Which of 13 crystals that contain aluminium has a mean nearest-neighbour distance of 1.9403 Å, within 0.0300 Å? The mean nearest-neighbour distance is calculated with optB86b-vdW in VASP 6.6.1, one candidate at a time. The table gives the known mean atomic mass for every candidate.

| candidate | structure | mean atomic mass (u) |
|---|---|---|
| Ba2AlRuO6 | Fm-3m | 50 |
| Ti3Al2W3C4 | P3m1 | 66 |
| Al2Ru | Fddd | 52 |
| AlGaSbP | P3m1 | 62 |
| AlFe2Mo | I4/mmm | 59 |
| AlN | rock salt | 20 |
| TaAl2Cu | I4/mmm | 75 |
| AlGaSbP | P222_1 | 62 |
| AlGa2N3 | I-4m2 | 35 |
| Al5Mo | P6_322 | 38 |
| TiAlCN | P3m1 | 25 |
| AlMo | Cmme | 61 |
| AlN | zinc blende | 20 |

The choice is guided by earlier results for crystals that contain aluminium: where the mean atomic mass is higher, the mean nearest-neighbour distance is mostly larger as well.

The search starts with TaAl2Cu, which gives 2.6804 Å. Above the target. A lower mean atomic mass is tried with AlGa2N3 (35 u), which gives 1.9282 Å. With this result the search is complete: this crystal meets 1.9403 Å.